### The volume per atom of GaIn3As4 (R3m) as a function of strain along [0001] under uniaxial stress

Calculations with PET-OMAD-S, run in UPET 0.3.1, were set up to find the strain along [0001] under uniaxial stress at which the volume per atom of GaIn3As4 (R3m) reached 27.427 Å³, give or take 0.030 Å³. Only a fixed set of settings was available for the simulations: 0, +1.2, +2.4 and +3.6 %.

A first calculation at 0 % yielded 26.905 Å³.
With the current value too low, the search drew on a basic fact: stretching a crystal usually gives it more volume. Following it, the next run was made at +2.4 % and gave 27.262 Å³.
A straight line through the last two runs reached the target at about +3.5 %. The nearest available setting was +3.6 %, which gave 27.441 Å³.
With that, the target of 27.427 Å³ was met, and the search stopped.